**Finding the pressure that gives Y2CdS4 (spinel) a chosen lattice parameter a**

For Y2CdS4 (spinel), we search for the pressure that gives a lattice parameter a of 11.11 Å within 0.01 Å. The calculations use PBEsol in the unnamed code. Calculations are possible at 0, 0.5, 1 and 1.5 GPa and at no intermediate or further settings.

The first run, at 1 GPa, gives 11.08 Å.

The current result is too low. It is known that pressure usually shortens the lattice parameters. The search accordingly steps to 0.5 GPa, where the value becomes 11.11 Å.

The result meets the target within the tolerance, and the search stops after two runs.